Which of 13 crystals of three elements has an effective electron mass of 0.50 mₑ, within 0.02 mₑ? Calculations with revPBE+D3(BJ) in GPAW 26.7.0, one candidate at a time, can find out. The table below lists the band gap of each candidate, taken from earlier calculations.

<table>
<tr><th>candidate</th><th>band gap (eV)</th></tr>
<tr><td>Cs2ClF (R-3m)</td><td>5.23</td></tr>
<tr><td>Al4Se3S (P3m1)</td><td>1.13</td></tr>
<tr><td>Al2GaSb3 (P3m1)</td><td>0.74</td></tr>
<tr><td>In4SeS3 (P3m1)</td><td>0.75</td></tr>
<tr><td>CsLuS2 (R-3m)</td><td>2.10</td></tr>
<tr><td>GaInSe2 (R3m)</td><td>0.42</td></tr>
<tr><td>BeHgS2 (P-4m2)</td><td>1.27</td></tr>
<tr><td>MgHgS2 (P-4m2)</td><td>1.36</td></tr>
<tr><td>KLuS2 (R-3m)</td><td>2.31</td></tr>
<tr><td>Zn4SeS3 (P-43m)</td><td>2.04</td></tr>
<tr><td>Al4SeS3 (P3m1)</td><td>1.17</td></tr>
<tr><td>Ga4P3N (P-4m2)</td><td>0.62</td></tr>
<tr><td>Al2GaP3 (P3m1)</td><td>1.59</td></tr>
</table>

Previous results offer a hint for crystals of three elements: where the band gap is larger, the effective electron mass is mostly larger too.

1. The first candidate is MgHgS2, and its effective electron mass comes out as 0.18 mₑ.
2. To bring the value up, a crystal with a larger band gap is chosen: KLuS2, at 2.31 eV. It gives 0.51 mₑ.

That matches the target of 0.50 mₑ, so this crystal is the one sought.